### Adjusting strain along [0001] under uniaxial stress to reach a specified maximum zone-centre phonon frequency without LO shift in GaAlAs2 (R3m)

The aim is to find the strain along [0001] under uniaxial stress at which GaAlAs2 (R3m) has a maximum zone-centre phonon frequency without LO shift of 326.71 cm⁻¹, within 0.60 cm⁻¹. Each run is a GFN1-xTB calculation in tblite 0.8.0. No settings other than -2.25, -1.5, -0.75 and 0 % can be run.

A first calculation at 0 % yields 322.69 cm⁻¹.
Too low at the extreme setting, so the next run moves inward. At −0.75 % the result is 326.85 cm⁻¹.
This matches the target within tolerance. Two runs in total.
Exactly 326.71 cm⁻¹ corresponds to roughly −0.725 %, interpolated between the runs.